Searching crystals that contain gallium for a given effective hole mass

Target: effective hole mass equal to 0.20 mₑ within 0.04 mₑ, among 12 crystals that contain gallium. Method LAK, code VASP 6.6.1, one candidate per run. Structures were not relaxed at this level but taken from a PBE relaxation.

Earlier calculations give the following band gaps for the candidates:

| candidate | structure | band gap (eV) |
|---|---|---|
| AlGa5N6 | Cm | 2.89 |
| YGaO3 | R-3c | 4.77 |
| Sc2GaN3 | Immm | 1.54 |
| Y2AlGa3In2N8 | Pm | 1.55 |
| Y2Sc4GaN7 | R3m | 0.81 |
| AlGaInP3 | P3m1 | 1.84 |
| Al2GaBN4 | Pm | 4.45 |
| Al2GaInO6 | Cm | 3.36 |
| YScAlGaN4 | P2/m | 1.38 |
| Al2Ga3N5 | I-4m2 | 3.16 |
| Al3Ga3AsP5 | Pmm2 | 2.11 |
| Al3GaSb2As2 | Fmm2 | 1.08 |

In crystals that contain gallium, the band gap and effective hole mass have mostly moved together in earlier results: a larger band gap, a larger effective hole mass. That is used to pick the next candidate.

Y2AlGa3In2N8 first: 0.88 mₑ. Too high. Moving to a smaller band gap, I ran Al3GaSb2As2 (band gap 1.08 eV) and got 0.20 mₑ. That is close enough to 0.20 mₑ to be within the tolerance, so this crystal is the one sought.